**Screening crystals of space group I4mm for a target formation energy**

Which of 11 crystals of space group I4mm reaches a formation energy of −3.1882 eV/atom, within 0.1000 eV/atom? SevenNet-0 calculations in SevenNet test one candidate at a time. Below, the mean atomic mass of each candidate, known in advance.

```
candidate      mean atomic mass (u)
CuAg2Mo2                         94
TaSbS5                           66
In2Ni3Ag                         86
NaYZn6P5                         51
Nb3RuCN2                         60
BaLaInO4                         65
LaAl3Ag                          66
K2La2ZrSn3O12                    50
InBiSeO2                         87
InBiSO2                          78
Ba2SrCaTi4O12                    39
```

The choice is guided by earlier results for crystals of space group I4mm: a higher mean atomic mass has mostly come with a higher formation energy.

Starting with InBiSeO2, the calculated formation energy is −1.0607 eV/atom.

The result is too high. Next comes NaYZn6P5, whose mean atomic mass is lower (51 u). It gives −0.3563 eV/atom.

The result for NaYZn6P5 moved away from the target, against the rule of thumb, so mean atomic mass is not all that counts. The search goes on. To come down, the next choice is Ba2SrCaTi4O12, whose mean atomic mass of 39 u is lower. It gives −3.1445 eV/atom.

With this result the search has found its crystal, after three runs.